Finding a crystal with a chosen ionisation energy among films with (100) faces

Goal: an ionisation energy of 8.177 eV, within 0.200 eV, among 14 films with (100) faces. Method: HSE06@PBE in GPAW, applied to one candidate after another. The atomic positions and cells had already been relaxed with PBEsol. For each candidate, earlier calculations provide the band gap. These values are collected below.

| candidate | crystal structure | film | band gap (eV) |
|---|---|---|---|
| InAlN2(100) | Pmn2_1 | 8.2 Å | 2.3 |
| AlH3(100) | Pnnm | 8.1 Å | 3.7 |
| HfGeO4(100) | I-4m2 | 7.7 Å | 4.5 |
| GaPO4(100) | I-4 | 9.9 Å | 5.1 |
| AlGaO3(100) | C2/m | 11.7 Å | 5.0 |
| Hf2SO3(100) | – | 10 Å, S at the surface | 2.6 |
| Si5Ge2C3(100) | C2 | 15.3 Å | 0.9 |
| Al3SbAs2(100) | Imm2 | 4.1 Å | 2.5 |
| RbNaLi2O2(100) | Pmn2_1 | 5.2 Å | 2.7 |
| BAsO4(100) | I-4 | 9.0 Å | 5.0 |
| Na2CdSnTe4(100) | I-42m | 12.3 Å | 1.4 |
| YAgTe2(100) | P-42_1m | 13.8 Å | 1.6 |
| CaLi2GeO4(100) | I-42m | 10.3 Å | 5.3 |
| AlInAg2Se4(100) | I-4 | 9.0 Å | 1.5 |

Earlier results on films with (100) faces help here. Where the band gap is larger, the ionisation energy is mostly higher. The next candidate is chosen on this basis.

We calculate AlInAg2Se4(100) first. Its ionisation energy is 6.362 eV. Too low. The next choice is RbNaLi2O2(100), whose band gap is larger, at 2.7 eV. Its result is 3.936 eV. This goes against the rule of thumb: RbNaLi2O2(100) lies further from the target. The band gap alone does not decide the outcome. We go on. We are below the target. We pick a crystal with a larger band gap. That is CaLi2GeO4(100), with 5.3 eV, and it gives 8.371 eV. This is the crystal we were looking for. Its result matches the target, 8.177 eV.